This search covers 15 crystals with the Heusler structure. The goal is a volume per atom of 10.69 Å³ within 0.30 Å³, and we calculate candidates one at a time using SCAN in VASP.

The table below lists the mean atomic mass of each candidate, which is already known.

| candidate | mean atomic mass (u) |
|---|---|
| ScNi2Sn | 70 |
| Mg2CdAu | 89 |
| Mg2CdAg | 67 |
| Mg2CdCu | 56 |
| Al2NiRh | 54 |
| V2RuMo | 75 |
| Ag2AuSn | 133 |
| LiCd2Pt | 107 |
| MgNi2Sn | 65 |
| Ni2RuSn | 84 |
| AlFe2Si | 42 |
| Al2NiAg | 55 |
| VFe2Si | 48 |
| LiIn2Pt | 108 |
| PrMg2Cd | 75 |

Earlier results for crystals with the Heusler structure show that those with a higher mean atomic mass mostly have a larger volume per atom, which helps choose where to look next.

Our first calculation is for Al2NiAg and gives 13.54 Å³. Being too high, this points towards a lower mean atomic mass. The candidate VFe2Si, with a mean atomic mass of 48 u, gives 10.80 Å³. With that, the crystal we were after is found, after two runs.